The aim is to find the biaxial strain in the (110) plane for which BaSrHfTiO6 (I-4) has a minimum direct gap of 2.566 eV, with a tolerance of 0.003 eV. Each run is a calculation with PBEsol in VASP 6.6.1. Keep in mind that runs exist for -2, -1, 0, +1 and +2 % only.

The search begins with a run at 0 %. The result is 2.559 eV. That is too low, and one run alone does not show which way to go, so a second run is made at +1 %. It gives 2.484 eV. Wrong direction. The next run is on the other side, at -2 %, and gives 2.567 eV. This is within the tolerance, so the search stops here. For an exact value of 2.566 eV, interpolation between the runs gives about -1.75 %.